The question is which of 13 crystals with the rock-salt structure has a mean nearest-neighbour distance of 2.958 Å, within 0.030 Å. The mean nearest-neighbour distance is calculated for one candidate at a time with SCAN in VASP.

For all candidates, the mean atomic mass is available beforehand, as listed below.

```json
[
  {"candidate": "LiCl", "mean atomic mass (u)": 21.20},
  {"candidate": "PbTe", "mean atomic mass (u)": 167.40},
  {"candidate": "NaI", "mean atomic mass (u)": 74.95},
  {"candidate": "AgF", "mean atomic mass (u)": 63.43},
  {"candidate": "PbSe", "mean atomic mass (u)": 143.09},
  {"candidate": "ZnS", "mean atomic mass (u)": 48.72},
  {"candidate": "ScAs", "mean atomic mass (u)": 59.94},
  {"candidate": "LaAs", "mean atomic mass (u)": 106.92},
  {"candidate": "GeTe", "mean atomic mass (u)": 100.11},
  {"candidate": "InI", "mean atomic mass (u)": 120.86},
  {"candidate": "YSe", "mean atomic mass (u)": 83.94},
  {"candidate": "RbF", "mean atomic mass (u)": 52.23},
  {"candidate": "AlN", "mean atomic mass (u)": 20.49}
]
```

Earlier results show a trend for crystals with the rock-salt structure: those with a higher mean atomic mass mostly have a larger mean nearest-neighbour distance. Candidates are chosen with this in mind. The first calculation concerns AgF. Its mean nearest-neighbour distance comes out at 2.449 Å. This is below the target, so a crystal with a higher mean atomic mass is taken next. The choice is InI, whose mean atomic mass is 120.86 u, and it gives 3.481 Å. From the last two results, a straight line gives a mean atomic mass of about 91.76 u as the estimate for the target. The candidate closest to it among those remaining is YSe (83.94 u), for which the calculation gives 2.875 Å. A linear estimate through the last two points indicates a mean atomic mass of about 89.00 u for the target. The remaining candidate nearest to this is GeTe, at 100.11 u, which gives 2.971 Å. This satisfies the tolerance, so the crystal is the one sought. The search required four runs in total.